This section finds, by MACE-MPA-0 calculations in MACE, the biaxial strain in the (001) plane at which the mean nearest-neighbour distance of CsBr (rock salt) comes within 0.01 Å of 3.54 Å. Calculations are available only at -4.5, -3, -1.5 and 0 %.

Starting at 0 %, the value obtained is 3.67 Å.

The result is too high. The next setting, −3 %, was taken on the side indicated by the fact that stretching a crystal usually moves its atoms apart. It gave 3.56 Å.

The target has not yet been reached in this direction. At −4.5 %, further on, the value is 3.50 Å.

The target 3.54 Å lies between the results for −4.5 % and −3 %, which are adjacent settings. Neither is within the tolerance. Of the two, −3 % is closer (3.56 Å). A straight line between them gives about −3.5 % for the target.